Crystals of three elements: screening by bulk modulus

Calculations with SevenNet-l3i5+D3(BJ) in SevenNet 0.13.0 are used to identify, among 9 crystals of three elements, a crystal with a bulk modulus of 73 GPa, within 5 GPa. Candidates are taken one at a time.

The table below lists the mean nearest-neighbour distance of each candidate as obtained in earlier calculations.

```
candidate        mean nearest-neighbour distance (Å)
GdScO3 (Pnma)                                  2.128
In4GeO8 (C2/m)                                 2.020
GaIn4N5 (I-4)                                  2.068
Mg4ZnO5 (R-3m)                                 2.104
Sn4Se5S3 (Cm)                                  2.646
ZnSnSe2 (R3m)                                  2.554
YAlO3 (Imma)                                   1.964
In2CS (R3m)                                    2.281
Mg2In2O5 (C2/m)                                2.082
```

Among crystals of three elements, earlier calculations indicate that those with a larger mean nearest-neighbour distance generally have a lower bulk modulus, and the selection was made on this basis.

The first candidate is YAlO3, with a calculated bulk modulus of 194 GPa.

Since the result is too high, ZnSnSe2 is chosen next for its larger mean nearest-neighbour distance of 2.554 Å. Its calculated value is 31 GPa.

This result is too low, so a crystal with a smaller mean nearest-neighbour distance is taken next: In2CS, with 2.281 Å. It gives 76 GPa.

As the result lies within the tolerance, the search ended with this crystal.